The target is a minimum direct gap of 4.171 eV for Ba2HgB2O6 (R-3m), with a tolerance of 0.010 eV. The setting varied is pressure. Each run is a PBE0@PBE calculation in GPAW. All calculations start from structures that had been relaxed with PBE. Calculations can be run at 0, 2.5, 5 and 7.5 GPa and at no other settings.

Starting at 0 GPa gives a value of 3.972 eV.
The first run sat at the edge of the available settings. It came out too low. Settings on only one side are left to try. The run with 5 GPa gives 4.178 eV.
The result meets the target within the tolerance. No further runs are needed.
By interpolation, exactly 4.171 eV corresponds to about 4.83 GPa.